For MgZnGe2O6 (R3), the biaxial strain in the (0001) plane giving a mean nearest-neighbour distance of 1.9367 Å within 0.0020 Å is located with SevenNet-0 calculations in SevenNet 0.13.0. The settings available for runs are limited to 0, +1.5, +3 and +4.5 %.

The first run, at 0 %, gives 1.9214 Å. It is known that stretching a crystal usually moves its atoms apart. With the current value too low, +1.5 % was therefore chosen next, and 1.9367 Å was obtained. Since the target is reached within the tolerance, the search is complete.